**A search by ionisation energy among films that contain indium**

This search goes through 11 films that contain indium to find an ionisation energy of 6.311 eV, within 0.030 eV. We calculate the ionisation energy with LDA in CP2K for one crystal at a time. PBEsol provides the relaxed crystal structures that these calculations start from.

For each candidate, the band gap is already known from earlier calculations:

```
candidate,crystal structure,film,band gap (eV)
Ga2In3As2P3(11-20),R3m,6.1 Å,0.387
InCuTe2(110),I-42d,4.4 Å,0.921
GaInSb2(11-20),R3m,6.7 Å,0.000
Cs2InAgF6(110),Fm-3m,12.7 Å,1.863
Al5InAs3P3(010),Cm,12.0 Å,1.035
AlIn2As3(100),Imm2,4.2 Å,1.609
Ga4InAs2P3(010),Cm,4.0 Å,1.630
AlInP2(11-20),P3m1,6.0 Å,1.074
ZrInAgTe3(010),P2_1/m,8.2 Å,0.691
GaInP2(11-20),R3m,4.0 Å,1.758
Ga5InAs6(010),Cm,18.2 Å,0.574
```

Earlier results for films that contain indium show that those with a larger band gap mostly have a higher ionisation energy, and this guides the choice of the next candidate. The search starts with GaInSb2(11-20), whose ionisation energy comes out as 4.759 eV. This is too low, so the next candidate has a larger band gap: Cs2InAgF6(110), with 1.863 eV. It gives 6.304 eV. The crystal thus fulfils the condition, and the search ends after two runs.